At which biaxial strain in the (110) plane does the density of WSnO4 (P4/mmm) come to 9.48 g/cm³, within 0.04 g/cm³? This is determined with PET-OMAD-S in UPET 0.3.1. Runs exist for -2.4, -1.2, 0, +1.2 and +2.4 % and for no other setting.

At 0 %, the first run yields 9.67 g/cm³. The current value is too high, and stretching a crystal usually lowers its density. Accordingly, +2.4 % is tried next and yields 9.30 g/cm³.

A linear estimate from the last two runs puts the target at about +1.2 %. The nearest setting available is +1.2 %, which gives 9.49 g/cm³. The result matches the target of 9.48 g/cm³ within tolerance, and no further runs are needed.